How the minimum optical phonon frequency of CoPd (WC type) responds to strain along [0001] under uniaxial stress

The target is a minimum optical phonon frequency of 111.2 cm⁻¹ for CoPd (WC type), with a tolerance of 0.6 cm⁻¹. The setting varied is the strain along [0001] under uniaxial stress. Each run uses EAM in LAMMPS. Runs were possible only at the settings -1.5, -0.75, 0, +0.75 and +1.5 %.

At 0 %, the calculation yields 117.6 cm⁻¹. The value exceeds the target. A second run at +1.5 % is needed to find the direction. It yields 111.5 cm⁻¹. The result falls within the tolerance. In total, the search took two runs.